We search 10 crystals that contain tellurium for one with a Debye temperature of 226.40 K within 3.00 K, calculating Debye temperature with PET-OMat-S in UPET 0.3.1 for one candidate at a time.

For each candidate, the volume per atom is available from earlier calculations and is given in the table below.

```
candidate     structure  volume per atom (Å³)
LiSbTe2           Fd-3m                  28.8
Sn4Te2SeS5           Cm                  27.4
ZnCdHg3Te4Se         Cm                  33.9
Y2Pt2SiTe           R3m                  23.2
Y2Ni2SiTe           R3m                  20.1
NaAl2AgTe4          I-4                  33.2
MgHgTeSe         P4/mmm                  25.7
MgMnTe2           P-3m1                  25.8
ZnCd2Te3          I-4m2                  34.0
Sr3Te2Se          P-6m2                  36.0
```

The selection is guided by earlier results for crystals that contain tellurium: in these, the Debye temperature mostly falls as the volume per atom rises.

The first candidate, Sn4Te2SeS5, gives a Debye temperature of 214.83 K. The result is too low. Next is a crystal with a smaller volume per atom: MgMnTe2, with 25.8 Å³. It gives 218.27 K. From a linear fit to the last two results, the target corresponds to a volume per atom near 22.0 Å³. Y2Pt2SiTe, at 23.2 Å³, is calculated next: 224.65 K. Y2Pt2SiTe meets the target with 224.65 K (target 226.40 K), after three runs.